## Target maximum zone-centre phonon frequency without LO shift among crystals that contain lead

To identify which of 16 crystals that contain lead has a maximum zone-centre phonon frequency without LO shift of 683.8 cm⁻¹, within 20.0 cm⁻¹, candidates are calculated singly with SevenNet-0 in SevenNet.

The table lists the volume per atom of the candidates, as obtained in earlier calculations.

```
candidate                  volume per atom (Å³)
PbZrO3 (P4mm)                             15.23
Sr2PbO3 (Immm)                            18.39
VPb2SbO6 (Pmm2)                           13.48
Sc2TiPbO6 (P4/mmm)                        12.82
CeWPb2S6 (P4/mmm)                         26.20
SrTi2PbO6 (Fm-3m)                         12.40
SrRu2PbO6 (P4mm)                          12.82
ZrSnPb2O6 (Cm)                            14.73
SmFe2Pb2 (I4/mmm)                         20.66
SrPbO3 (cubic perovskite)                 15.79
RuSnPb2O6 (I4/m)                          13.36
Lu3PbS4 (Pm-3m)                           21.53
BaCa2PbO (P4/mmm)                         27.69
CaTi2PbO6 (I-42m)                         12.02
ZrHf2Pb3O9 (P4/mmm)                       14.54
BaZrSnPbO6 (P4mm)                         14.84
```

The choice of candidates follows a trend seen in earlier results for crystals that contain lead, where a larger volume per atom mostly goes with a lower maximum zone-centre phonon frequency without LO shift. The search starts with CaTi2PbO6, which gives 769.5 cm⁻¹. Since the value exceeds the target, a crystal with a larger volume per atom is chosen next. This is ZrHf2Pb3O9, at 14.54 Å³, which gives 741.2 cm⁻¹. A linear estimate based on the last two results points to a volume per atom of about 19.65 Å³, and SmFe2Pb2, the nearest remaining candidate at 20.66 Å³, yields 244.1 cm⁻¹. From a straight line through the last two results, the target corresponds to a volume per atom of about 15.25 Å³. The nearest candidate left is PbZrO3, with 15.23 Å³. It gives 533.7 cm⁻¹. Since the value falls short of the target, a crystal with a smaller volume per atom is chosen next. This is ZrSnPb2O6, at 14.73 Å³, which gives 734.4 cm⁻¹. With the result too high, the search turns to a larger volume per atom. BaZrSnPbO6, with 14.84 Å³, gives 696.8 cm⁻¹. This crystal therefore meets the criterion, and the search stops after six runs.